Aim: find the biaxial strain in the (11-20) plane at which InAu3Sn4 (P-3m1) has a density of 10.261 g/cm³ (tolerance 0.009 g/cm³). Method: PBEsol, run in VASP 6.6.1. The available settings are -2.25, -1.5, -0.75 and 0 %. No runs are possible between or beyond them.

At 0 % the result is 10.153 g/cm³.
−1.5 % next, because the value is too low and stretching a crystal usually lowers its density. Result: 10.266 g/cm³.
That meets the target of 10.261 g/cm³ within tolerance. No further runs needed.
By interpolation between the runs, the setting for exactly 10.261 g/cm³ is about −1.434 %.